Using PBEsol in VASP 6.6.1, we vary the strain along [001] under uniaxial stress for CoRu (Cm) until its volume per atom comes to 11.665 Å³, within 0.010 Å³. We can run the calculations at -4.5, -3, -1.5 and 0 %, and at no other settings.

We start at 0 % and obtain 11.751 Å³. So far the result is too high, and stretching a crystal usually gives it more volume. That points to -1.5 % as the next setting. It gives 11.659 Å³. That is close enough to the target of 11.665 Å³, and the search stops.